The minimum optical phonon frequency of CO2 (P4_2/mnm) should reach 88.18 cm⁻¹, within 2.00 cm⁻¹. The pressure needed for this is found by HSE06+D3 calculations in VASP 6.6.1. Only the settings 0, 1, 2 and 4 GPa are accessible to the calculations.

Starting at 4 GPa, the result is 134.81 cm⁻¹. With the value of the first run too high at the extreme setting, the search can proceed in one direction only. It continues with 1 GPa, giving 101.56 cm⁻¹. A straight line through the last two runs reaches the target at about -0.2 GPa. The nearest available setting, 0 GPa, gives 88.38 cm⁻¹. The result meets the target of 88.18 cm⁻¹ within tolerance, so the search stops here, after three runs.

All runs described above, in the order performed:

| pressure (GPa) | min. optical phonon at Γ (cm⁻¹) |
|---|---|
| 4 | 134.81 |
| 1 | 101.56 |
| 0 | 88.38 |